The question addressed here is which thickness of a film with (100) faces gives FeCo8 (I4/mmm) a net spin moment per atom of 1.761 μB, with a tolerance of 0.006 μB. The answer is obtained from PBEsol calculations in the unnamed plane-wave code. The set of admissible settings is restricted to 3.7, 7.4, 11.1 and 14.8 Å.

An initial calculation at 3.7 Å yields 1.854 μB.

With the first run placed at the limit of the range and its value above the target, the choice of direction is fixed. The workflow proceeds to 11.1 Å, for which the result is 1.758 μB. The result matches the target within the tolerance, and the workflow stops after two runs.